This search uses PBEsol in Quantum ESPRESSO 7.5 to find out at which biaxial strain in the (001) plane the minimum direct gap of Rb2Se (antifluorite) comes to 2.146 eV, within 0.010 eV. The available settings are limited to -1.2, 0, +1.2 and +2.4 %.

We start at 0 %, which gives 2.172 eV. Since the result is above the target and one run cannot show the way, the next run is at +2.4 %. It comes out at 2.057 eV. The results at 0 % and +2.4 % bracket the target. A run at +1.2 %, between them, gives 2.115 eV. No setting hits the target. 0 % and +1.2 % are neighbouring settings whose results bracket 2.146 eV, but neither is within tolerance. The closer one is 0 %, at 2.172 eV, and a straight line between the two results crosses 2.146 eV at about +0.5 %.